# Finding the strain along [100] under uniaxial stress that gives CuAgHgGeSe4 (Ama2) the right transverse strain

The aim here is to find the strain along [100] under uniaxial stress at which the transverse strain of CuAgHgGeSe4 (Ama2) reaches -1.11 %, within 0.10 %. Calculations with r2SCAN in VASP provide the answer. Runs are available at -2.4, -1.2, +1.2 and +2.4 % and at no other settings.

The first run, at -1.2 %, gives 0.58 %.

So far the result is too high. Physics offers a guide here: a crystal that is stretched in one direction usually shrinks across it. Following that hint, the next run uses +1.2 % and yields -0.56 %.

A straight line through the last two runs reaches the target at about +2.4 %. The nearest available setting is +2.4 %, which gives -1.12 %.

With that, the target of -1.11 % is met within the tolerance, and three runs turned out to be enough.